The band gap of 13 crystals that contain sodium is calculated one candidate at a time, with mBJ in VASP 6.6.1, until one reaches 1.573 eV within 0.200 eV. Before these calculations, each structure was relaxed with PBEsol.

The candidates and their known mean atomic mass are as follows.

| candidate | mean atomic mass (u) |
|---|---|
| NaGaH4 (P4_2/nmc) | 16.1 |
| Na3Sb (P6_3/mmc) | 47.7 |
| NaSbS2 (R-3m) | 52.2 |
| Na2TaNO6 (R32) | 33.7 |
| NaInTe2 (I4/mcm) | 98.3 |
| Na2S (Pnma) | 26.0 |
| CsNaNiF6 (F-43m) | 36.5 |
| Na2ZnSnO4 (C2/m) | 36.8 |
| NaSbTeSe (P3m1) | 87.8 |
| NaHO (P2_1/m) | 13.3 |
| Na3Li3Sb2 (P-6m2) | 41.7 |
| Na8SeS3 (Pm-3m) | 29.9 |
| Na4GeO4 (P-1) | 25.4 |

Earlier results for crystals that contain sodium show that a higher mean atomic mass mostly goes with a smaller band gap. This guides the choice of candidates.

The search starts with Na3Li3Sb2, which gives 1.945 eV. The value lies above the target, so Na3Sb is chosen for its higher mean atomic mass, 47.7 u. It yields 1.658 eV. That is close enough to the target, and this crystal is the one looked for.